A crystal with a band gap of 6.928 eV, within 0.200 eV, is sought among 14 crystals of three elements. One candidate at a time is calculated with mBJ in VASP. Structure relaxation had been done separately with PBEsol.

The mean atomic mass is available for all candidates and appears in the following table.

<table>
<tr><th>candidate</th><th>structure</th><th>mean atomic mass (u)</th></tr>
<tr><td>MgSiS3</td><td>R-3</td><td>29.71</td></tr>
<tr><td>AlGa3Sb4</td><td>Pmm2</td><td>90.40</td></tr>
<tr><td>InAg3S2</td><td>Ibam</td><td>83.76</td></tr>
<tr><td>NaNbO3</td><td>R3c</td><td>32.78</td></tr>
<tr><td>LiAuS2</td><td>Pnnm</td><td>67.01</td></tr>
<tr><td>ZnSnN2</td><td>R3m</td><td>53.03</td></tr>
<tr><td>NaHO</td><td>P2_1/m</td><td>13.33</td></tr>
<tr><td>Ge2SiN4</td><td>Cc</td><td>32.77</td></tr>
<tr><td>ZnCd3Se8</td><td>R-3</td><td>86.20</td></tr>
<tr><td>LiTaO3</td><td>C2/m</td><td>47.18</td></tr>
<tr><td>HfSi3O8</td><td>C222</td><td>32.56</td></tr>
<tr><td>AlInS3</td><td>R3c</td><td>47.60</td></tr>
<tr><td>LiAg7O4</td><td>C2/m</td><td>68.84</td></tr>
<tr><td>HfGe5N8</td><td>R-3m</td><td>46.69</td></tr>
</table>

Among crystals of three elements, a higher mean atomic mass mostly goes with a smaller band gap. This is known from earlier results. We use it to choose the next candidate.

For LiTaO3, the first candidate, the band gap is 5.656 eV.

The value lies below the target. The next choice is NaNbO3, with a lower mean atomic mass of 32.78 u. It gives 3.487 eV.

Contrary to the expected trend, NaNbO3 lies further from the target. The mean atomic mass alone does not decide the outcome. Since the value is too low, NaHO is taken next for its lower mean atomic mass of 13.33 u. The result is 6.917 eV.

This crystal meets the target within the tolerance. The search is complete.